## Share of Al replaced by B as a means of setting the volume per atom of AlP (zinc blende)

Using ABINIT and PBEsol, a series of runs was performed on AlP (zinc blende) to locate the share of Al replaced by B at which its volume per atom equals 11.403 Å³ within 0.400 Å³. Results can be obtained at 0, 25, 50, 75 and 100 %, but not at intermediate or further settings.

The search begins at 50 %, where the result is 15.756 Å³.

The result lies too high, and one run alone does not indicate the direction of change. A second calculation at 100 % yields 11.601 Å³.

As this lies within the tolerance around the target value, 11.403 Å³, the search stops here after two runs.